**Screening of crystals that contain indium for a target Young's modulus**

A Young's modulus of 256.1 GPa, within 9.0 GPa, is the target for a search among 13 crystals that contain indium. Each candidate is calculated in turn with PBEsol in the unnamed plane-wave code. Listed below is the formation energy of every candidate, as known from earlier calculations.

| candidate | structure | formation energy (eV/atom) |
|---|---|---|
| InCu4Au | F-43m | −0.029 |
| Al3Ga2InN6 | Cm | −0.887 |
| MnInAsSe | R3m | −0.158 |
| In4SeS3 | Pm-3m | −0.443 |
| Al3In5As4P4 | Cm | −0.292 |
| GaInAg2TeSe3 | P1 | −0.341 |
| AlGa2In2P5 | I-4m2 | −0.344 |
| ScAl2InO6 | R3 | −2.817 |
| In2Ag3BiO6 | C2/m | −0.966 |
| InAuSn | half-Heusler | −0.209 |
| YSc2InP4 | I4/mmm | −1.081 |
| InSbAsN | P3m1 | 0.327 |
| Sc3AlInN5 | R3m | −1.402 |

The choice is guided by earlier results for crystals that contain indium, in which a higher formation energy mostly came with a lower Young's modulus.

The search starts with In4SeS3, which gives 41.8 GPa.

With the result too low, ScAl2InO6 is calculated next, as its formation energy of −2.817 eV/atom is lower. The value obtained is 257.0 GPa.

The crystal sought is thereby found, and no further candidates are examined.